### Searching crystals that contain strontium for a chosen band gap

To find a band gap of 3.576 eV, within 0.100 eV, among 9 crystals that contain strontium, we evaluate the candidates one at a time with PBE in CP2K 2026.2. Earlier calculations give the formation energy of each candidate, as the table below lists.

```
candidate,structure,formation energy (eV/atom)
SrSiGe2S5,Cm,-0.6274
CsSrNbWO6,F-43m,-2.3568
SrCaTi2O6,Amm2,-3.1321
Sr2Si2GeO8,P4bm,-2.5913
SrRuO3,Cmcm,-1.7376
BaSrHf2O6,Amm2,-3.4303
Sr3ZnPtO6,R-3c,-2.0070
SrB2,P6/mmm,0.2248
Sr3HfMoO7,I4mm,-2.8641
```

Earlier results indicate that, within crystals that contain strontium, the band gap is mostly smaller where the formation energy is higher. This trend guides the selection. The search starts with CsSrNbWO6, whose band gap comes out at 0.000 eV. The result falls short of the target. We turn to a crystal with a lower formation energy, BaSrHf2O6 with −3.4303 eV/atom, and obtain 3.618 eV. With this result, the search has found the crystal it looks for.